This report tracks a search among 11 potassium-doped crystals for a substitution energy of 1.79 eV within 0.20 eV, using PBEsol in GPAW, one candidate per run.

The distance to the site's neighbours of each candidate is known from earlier calculations:

```
candidate   crystal structure                     defect  mean distance to neighbours (Å)
MoP                   WC type  K-doped, cell of 36 atoms                             2.60
LiGa2AgTe4                I-4  K-doped, cell of 32 atoms                             3.13
BaGa6Ir                P4/mmm  K-doped, cell of 32 atoms                             3.44
SrB4S7                 Pmn2_1  K-doped, cell of 48 atoms                             3.27
BaAl4                  I4/mmm  K-doped, cell of 25 atoms                             3.53
CsRb3                   Fm-3m  K-doped, cell of 32 atoms                             4.75
SrGa2                  P6/mmm  K-doped, cell of 24 atoms                             3.48
BaSrCa2Sn2             Pmn2_1  K-doped, cell of 24 atoms                             3.38
Cs2P3                    Fmmm  K-doped, cell of 30 atoms                             3.47
Ba3CdF8                    Pm  K-doped, cell of 24 atoms                             2.83
Rb2SnBr6                Fm-3m  K-doped, cell of 36 atoms                             3.74
```

Earlier results show that for potassium-doped crystals the distance to the site's neighbours and the substitution energy mostly move in opposite directions: a larger distance to the site's neighbours, a lower substitution energy. The choice follows this rule.

K-doped SrB4S7 comes first and gives 3.10 eV. This is too high, so next is a crystal with a larger distance to the site's neighbours: K-doped SrGa2, with 3.48 Å. It gives 1.54 eV. A straight line through the last two results meets the target at a distance to the site's neighbours of about 3.45 Å, so we calculate K-doped BaGa6Ir, the nearest remaining at 3.44 Å, and get 1.72 eV. The target of 1.79 eV is met, and the search ends with this crystal.